Which of 11 films with (11-20) faces has a surface energy of 0.69 J/m², within 0.01 J/m²? We calculate the surface energy one candidate at a time with Stillinger-Weber in LAMMPS.

For each candidate, the table gives the mean nearest-neighbour distance known from earlier calculations.

```
candidate            crystal structure    film  mean nearest-neighbour distance (Å)
Zn3Cd2S5(11-20)                    R3m   7.8 Å                               2.3734
Hg2TeSe(11-20)                     R3m  11.2 Å                               2.6750
Cd4SeS3(11-20)                    P3m1  10.6 Å                               2.5360
Zn3Cd2Te3Se2(11-20)                R3m   8.7 Å                               2.5760
CdHg4S5(11-20)                     R3m   8.3 Å                               2.5328
CdZnS2(11-20)                     P3m1   8.0 Å                               2.3847
Zn5Te2Se2S(11-20)                  R3m   8.3 Å                               2.4657
Cd3Hg2Se2S3(11-20)                 R3m   8.6 Å                               2.5482
ZnCdTeSe(11-20)                    R3m   8.6 Å                               2.5469
ZnTe(11-20)                   wurtzite   6.4 Å                               2.6419
ZnHg2SeS2(11-20)                  P3m1   8.3 Å                               2.4676
```

We let earlier results guide the choice: for films with (11-20) faces, the surface energy is mostly lower where the mean nearest-neighbour distance is larger.

CdHg4S5(11-20) comes first. Its surface energy is 0.71 J/m².

That is too high, so we take a crystal with a larger mean nearest-neighbour distance: ZnCdTeSe(11-20), with 2.5469 Å. It gives 0.75 J/m².

With ZnCdTeSe(11-20), the value moves the wrong way, which shows that the mean nearest-neighbour distance is not the only factor. We keep searching. We need a larger mean nearest-neighbour distance and take Zn3Cd2Te3Se2(11-20), with 2.5760 Å. It returns 0.69 J/m².

That matches the target 0.69 J/m² within the tolerance, and the search stops at this crystal after three runs.